For AlGaIn2O6 (P-6m2), the task is to find the strain along [0001] under uniaxial stress at which the mean nearest-neighbour distance comes to 1.9736 Å, give or take 0.0010 Å. The runs were done with PBE in Quantum ESPRESSO. One thing to be aware of is that the setting cannot be varied freely. Runs are possible at -1.6, -0.8, 0, +0.8 and +1.6 % and at no other values.

The first run, at 0 %, gives 1.9831 Å.
The current result is too high, and stretching a crystal usually moves its atoms apart. Putting those two together, the next setting to try was -1.6 %. It gave 1.9740 Å.
Since this is within the tolerance, the search is finished, with two runs in total.